**Screening of crystals that contain tantalum for a specified mean nearest-neighbour distance**

Using r2SCAN in the unnamed plane-wave code, we calculated the mean nearest-neighbour distance for one candidate at a time in order to find which of 15 crystals that contain tantalum reaches 1.9065 Å within 0.0300 Å.

The mean atomic mass of every candidate is known in advance and is given in the following table.

| candidate | mean atomic mass (u) |
|---|---|
| Ta4Si3Ge (Pmmm) | 110.09 |
| TaNb3Se8 (P2/m) | 90.95 |
| TaNb2Sb3 (Cm) | 122.01 |
| TaNbV2C4 (P4/mmm) | 52.97 |
| TaCo5 (C2/m) | 79.27 |
| TaNbIn2O8 (P2) | 52.62 |
| TaNb (P4/mmm) | 136.93 |
| HfTa3C4 (I4/mmm) | 96.17 |
| TaAlO4 (Pbcn) | 45.32 |
| Ta2IrW (P4/mmm) | 184.49 |
| TiTaCN (R3m) | 63.71 |
| Hf2Ti3TaN6 (Cm) | 63.80 |
| TaNb2N3 (P-62m) | 68.13 |
| TaRe (Cmmm) | 183.58 |
| Ta7NbC2N2 (Pm) | 117.63 |

The selection relied on a trend seen in earlier results for crystals that contain tantalum, in which a higher mean atomic mass usually accompanies a larger mean nearest-neighbour distance.

We began with TaNbIn2O8, for which the mean nearest-neighbour distance was calculated to be 1.9587 Å.

The result lies above the target. The next candidate, TaAlO4, has a lower mean atomic mass (45.32 u) and gave 1.8863 Å.

This crystal thus satisfies the target of 1.9065 Å and concludes the search.